Searching crystals that contain carbon for a target mean nearest-neighbour distance

Which of 13 crystals that contain carbon has a mean nearest-neighbour distance of 2.157 Å, within 0.009 Å? We calculate the mean nearest-neighbour distance for one candidate at a time, using HSEsol in the unnamed plane-wave code.

For each candidate, the mean atomic mass is known in advance. The values are listed here.

```
candidate          mean atomic mass (u)
Hf2Nb2CN3 (P4mm)                   74.6
Ta2C (R-3m)                       124.6
Ta2C (CdI2 type)                  124.6
Zr2C (R-3m)                        64.8
Zr2Nb2CN3 (P4mm)                   52.8
Mg2ZnC3N6 (C2/m)                   19.5
VMoC (P2/m)                        53.0
Nb4MoC2N3 (P-6m2)                  53.4
Hf2C (R-3m)                       123.0
HfTaWC3 (Imm2)                     96.6
Nb2V2CN3 (P4mm)                    42.7
Zr4CN2 (I-4m2)                     57.8
V2GaC (P6_3/mmc)                   45.9
```

For crystals that contain carbon, earlier results show that the mean atomic mass and the mean nearest-neighbour distance mostly rise together. So a higher mean atomic mass points to a larger mean nearest-neighbour distance. I chose candidates with this in mind.

Our first candidate is Zr2Nb2CN3, with a calculated mean nearest-neighbour distance of 2.181 Å. This is too high. So we pick a crystal with a lower mean atomic mass: V2GaC, with 45.9 u. It gives 2.151 Å. That matches the target of 2.157 Å within the tolerance. The search ends with this crystal.